Matching a wanted formation energy within a set of crystals of space group Pnma

Among 10 crystals of space group Pnma, we look for one with a formation energy of -2.03 eV/atom, to within 0.08 eV/atom. Each candidate is calculated in turn with PBE+U, using VASP. For each candidate the volume per atom is known from earlier calculations, and the values are as follows.

| candidate | volume per atom (Å³) |
|---|---|
| EuGaRh | 21.14 |
| EuCdAu | 26.31 |
| Gd2TmRu | 26.97 |
| SrVGeO4 | 14.94 |
| GdTlPt | 23.47 |
| TaVO5 | 17.06 |
| KVCoO4 | 15.30 |
| EuIBr | 33.91 |
| EuInPd | 24.94 |
| CaCrCoO4 | 10.14 |

In earlier results for crystals of space group Pnma, the volume per atom and the formation energy mostly rise together: a larger volume per atom tends to come with a higher formation energy. This informs which candidate we take. The first candidate is CaCrCoO4, and its formation energy comes out as -2.29 eV/atom. We are below the target, so we move to a larger volume per atom and take KVCoO4 (15.30 Å³). The result is -2.04 eV/atom. That matches the target of -2.03 eV/atom, so this crystal is the one sought.